We search 13 crystals that contain aluminium for one with a maximum zone-centre phonon frequency without LO shift of 1087.45 cm⁻¹, within 20.00 cm⁻¹. Each candidate is calculated in turn with PET-MAD-S 1.6 in UPET.

Earlier calculations give the mean nearest-neighbour distance for every candidate, as listed here.

```
candidate          mean nearest-neighbour distance (Å)
Sc2Al2BN5 (R3m)                                  1.832
YAl2InN4 (P3m1)                                  1.965
Al5In2As7 (I-4m2)                                2.490
Al8Cu2PtRu (C222)                                2.541
Al2In4AsP5 (Pmm2)                                2.480
Li6Mg5Al (P3m1)                                  2.878
Al2Ga4SbP5 (Pm)                                  2.380
AlGaBiN (Pmm2)                                   2.160
TiAl2Cu (P3m1)                                   2.652
ZnAlPd4 (Pmn2_1)                                 2.561
SrLiAlF6 (P312)                                  1.903
AlIn2SbAs2 (Imm2)                                2.602
Al4Sb3As (R3m)                                   2.594
```

Among crystals that contain aluminium, a larger mean nearest-neighbour distance has in earlier results mostly gone with a lower maximum zone-centre phonon frequency without LO shift, and we use this to pick the next candidate.

1. First we calculate AlIn2SbAs2 and obtain 330.08 cm⁻¹.
2. Since the value is too low, we move to Sc2Al2BN5, which has a smaller mean nearest-neighbour distance (1.832 Å). The result is 1101.21 cm⁻¹.

This is the crystal we were after, which ends the search after two runs.